For GaAs (zinc blende), the goal is a density of 6.32 g/cm³ within 0.07 g/cm³, and PBEsol calculations in the unnamed plane-wave code are used to find the pressure that achieves it. Because the runs could be performed only at -2, -1, 0, 0.9, 2.1, 4.5, 9, 15, 22.5 and 30 GPa, the search for the wanted value is restricted to these settings.

We begin at 0 GPa, which yields 5.30 g/cm³. The value so far was too low. Because pressure raises the density, the next run used 0.9 GPa, which gave 5.37 g/cm³. Following a linear estimate of about 13.11 GPa from the last two runs, we take the closest available setting, 15 GPa, which gives 6.17 g/cm³. The last step went the right way but not far enough, so the next run is at 30 GPa, further on. It gives 6.79 g/cm³. The results at 15 GPa and 30 GPa enclose the target, so 22.5 GPa, between them, is tried next. It yields 6.50 g/cm³. Between 15 GPa and 22.5 GPa, two neighbouring settings, the result crosses 6.32 g/cm³, but neither value is close enough to count. The best available is 15 GPa, which gives 6.17 g/cm³. Interpolating linearly between the two suggests that the target would be met at about 18.41 GPa.